## Dependence of the maximum zone-centre phonon frequency without LO shift of SrAgOF (P4/nmm) on pressure

The pressure at which SrAgOF (P4/nmm) has a maximum zone-centre phonon frequency without LO shift of 397.9 cm⁻¹ (tolerance 2.0 cm⁻¹) is determined from a series of PBE calculations with VASP. Calculations are available only at 0, 2, 4 and 8 GPa.

The first run, at 2 GPa, gives 369.1 cm⁻¹. Below target, direction unknown. A second run at 4 GPa gives 379.5 cm⁻¹.

A straight line through the last two runs reaches the target at about 7.5 GPa. The nearest available setting is 8 GPa, which gives 398.7 cm⁻¹. The deviation from the target 397.9 cm⁻¹ is within the tolerance, so the search stops here.

Complete list of runs, in order of execution:

```
pressure (GPa),"max. phonon at Γ, no LO shift (cm⁻¹)"
2,369.1
4,379.5
8,398.7
```